Tuning the density of CaF2 (fluorite) by biaxial strain in the (111) plane

For CaF2 (fluorite), the biaxial strain in the (111) plane is sought at which the density equals 3.056 g/cm³ to within 0.005 g/cm³. The calculations employ PET-OMat-S and were run in UPET 0.3.1. Only the settings -1, 0, +1 and +2 % are open to calculation in the present work.

The initial run was made at 0 % and produced 3.088 g/cm³. The value obtained so far is too high. Since stretching a crystal usually lowers its density, the next run was made at +1 %, which gives 3.057 g/cm³. The tolerance is met, and the search is accordingly closed.